Determination of the pressure required for a target volume per atom in Sr2TiSnO6 (P4/mmm)

For Sr2TiSnO6 (P4/mmm), the pressure required to bring the volume per atom to 12.512 Å³, within 0.030 Å³, was established by a series of rigid-ion Morse calculations with LAMMPS 22 Jul 2025. The available settings are restricted to 0, 3, 6 and 9 GPa.

A value of 12.753 Å³ resulted from the initial run at 0 GPa. The value obtained so far was too high. Since pressure lowers the volume per atom, the search moved to 3 GPa, which gave 12.528 Å³. The deviation from the target of 12.512 Å³ is smaller than the tolerance, and the search was stopped at this point.